We search 8 crystals with the spinel structure that contain oxygen for a lattice parameter a of 9.319 Å within 0.030 Å. The lattice parameter a of each candidate is calculated separately with SevenNet-l3i5 in SevenNet.

The candidates and their known mean atomic masses are listed below.

| candidate | mean atomic mass (u) |
|---|---|
| Mg2SnO4 | 33 |
| Mg2PbO4 | 46 |
| Co2SiO4 | 30 |
| CdRh2O4 | 55 |
| Mg2GeO4 | 26 |
| Mg2SiO4 | 20 |
| In2CdO4 | 58 |
| Cu2SnO4 | 44 |

For crystals with the spinel structure that contain oxygen, earlier results link the mean atomic mass to the lattice parameter a. Those with a higher mean atomic mass mostly have a larger lattice parameter a. The search makes use of this trend. Candidate 1 is Mg2SiO4. Its lattice parameter a is 8.147 Å. The value lies below the target. The next choice is In2CdO4, with a higher mean atomic mass of 58 u. It gives 9.325 Å. The crystal therefore meets the target. No further candidates were examined.